Share of Au replaced by Ag as a means of adjusting the volume per atom of Au (P6_3/mmc)

We sought the share of Au replaced by Ag at which the volume per atom of Au (P6_3/mmc) reaches 16.417 Å³, within 0.030 Å³, using LDA calculations in the unnamed plane-wave code. Calculations are available only at 0, 25, 50, 75 and 100 %.

The starting point was 0 %, which gave 16.587 Å³.

Starting at the limit of the range, the first run gave too high a value. The remaining settings all lie on one side of it. Of these, 25 % comes next. Its run gives 16.428 Å³. This lies within the tolerance of the target value. No further runs are needed.